This search runs through 12 crystals that contain aluminium, one calculation at a time, until one has a Debye temperature of 588 K, within 20 K. All calculations use PBEsol in Quantum ESPRESSO.

The starting point is the volume per atom of each candidate, which earlier calculations have already supplied:

| candidate | structure | volume per atom (Å³) |
|---|---|---|
| Al2CuAu | P2/m | 14.9 |
| SrAl2C2 | P-3m1 | 13.9 |
| Al2SbAs | P3m1 | 25.9 |
| Al2InAs2N | I-4m2 | 19.0 |
| Y2AlN3 | P-3m1 | 12.3 |
| Al2CuIr | P4/mmm | 13.1 |
| ScAlN2 | P4/mmm | 9.9 |
| GaAlN2 | R-3m | 8.9 |
| AlHgAsSe | R3m | 25.4 |
| AlMo3 | Pm-3n | 14.9 |
| CaAl2 | cubic Laves | 20.8 |
| LiAl | Fd-3m | 15.7 |

In earlier results for crystals that contain aluminium, the volume per atom and the Debye temperature have mostly moved in opposite directions, so that a larger volume per atom meant a lower Debye temperature. The search follows this trend.

The calculation for AlHgAsSe, the first candidate, gives 228 K. The last result lies below the target, which calls for a smaller volume per atom. The candidate LiAl, at 15.7 Å³, yields 586 K. This result is within the tolerance, and so this crystal is the answer to the search.